We ask at which pressure the lattice parameter a of Ta2SiGe (Pmmm) reaches 3.528 Å within 0.001 Å, and answer this with MACE-MPA-0 calculations in MACE. We compute this quantity only at 0, 1.5, 3 and 6 GPa.

Starting at 0 GPa, we obtain a value of 3.534 Å. With the current value too high, we turn to 1.5 GPa, because pressure usually shortens the lattice parameters. This run yields 3.528 Å. This run satisfies the tolerance and completes the search.